Using r2SCANh in VASP, we calculate the band gap of 11 crystals of four elements one at a time until one reaches 0.43 eV, within 0.10 eV. Before these calculations, we relax the crystal structures with PBE. The table lists the mean atomic mass of each candidate, which we already know.

| candidate | structure | mean atomic mass (u) |
|---|---|---|
| Sr2HfTiO6 | Fm-3m | 50 |
| MgZn2Se2S | P-3m1 | 58 |
| Zr2TiPb3O9 | Cm | 66 |
| CsCaYTe3 | Cmcm | 107 |
| BaZrAl2O6 | R32 | 38 |
| Rb2SrPbBr6 | P2_1/c | 95 |
| MgHg4Te4Se | I-4 | 142 |
| ScTaPb2O6 | Pmm2 | 74 |
| Zn2Cd2SeS3 | Amm2 | 66 |
| Sc2TiSiO7 | Cm | 25 |
| AlGa2InO6 | R3 | 38 |

For crystals of four elements, earlier results link a higher mean atomic mass to a smaller band gap in most cases. We let this steer the search.

We begin the search with CsCaYTe3 and obtain 2.37 eV. The value is too high. Next comes MgHg4Te4Se, whose mean atomic mass of 142 u is higher, and it gives 0.50 eV. That value matches the target, 0.43 eV, and the search ends after two runs.